### Finding a crystal with a given density among crystals of space group P-6m2

The target is a density of 2.121 g/cm³, with a tolerance of 0.200 g/cm³, and the candidates are 9 crystals of space group P-6m2. Their density is calculated one by one with rev-vdW-DF2 in VASP 6.6.1. For all candidates the mean atomic mass is available in advance, as shown below.

| candidate | mean atomic mass (u) |
|---|---|
| Mg2NCl | 24.52 |
| TiWSe2S2 | 75.63 |
| VReTe2Se2 | 108.38 |
| TiReSe2S2 | 76.02 |
| VFeN2Cl2 | 34.28 |
| WSnSe4 | 103.07 |
| PbC11 | 28.28 |
| TaSbS4 | 71.83 |
| WPCl | 83.42 |

Earlier results for crystals of space group P-6m2 indicate that a higher mean atomic mass mostly goes together with a higher density. The choice of candidates was based on this. As a starting point, WSnSe4 is calculated, giving a density of 7.410 g/cm³. Since the result lies above the target, the next candidate should have a lower mean atomic mass. This is Mg2NCl, with 24.52 u, and its calculation gives 2.209 g/cm³. Since this lies within the tolerance, the crystal in question is the one sought, and the search stops after two runs.